## Finding the pressure that gives Sn3Se2S (P-3m1) the minimum optical phonon frequency we want

At which pressure does Sn3Se2S (P-3m1) reach a minimum optical phonon frequency of 73.88 cm⁻¹, within 1.00 cm⁻¹? I worked this out with vdW-DF-C09 calculations in SIESTA 5.4.2. Runs are possible at 0, 1.5, 3 and 4.5 GPa and at no setting in between.

The run at 0 GPa came first, with 45.59 cm⁻¹.
Because the starting run was at the edge of the settings and fell short, the candidates narrowed to one side. Running 1.5 GPa gave 66.86 cm⁻¹.
Since the last step moved toward the target without reaching it, I continued to 3 GPa and got 71.10 cm⁻¹.
The last two runs, joined by a straight line, point to roughly 4.0 GPa. I used 4.5 GPa, the closest available, and it gave 74.54 cm⁻¹.
Since that falls inside the tolerance, no further runs were needed. In total it took four runs.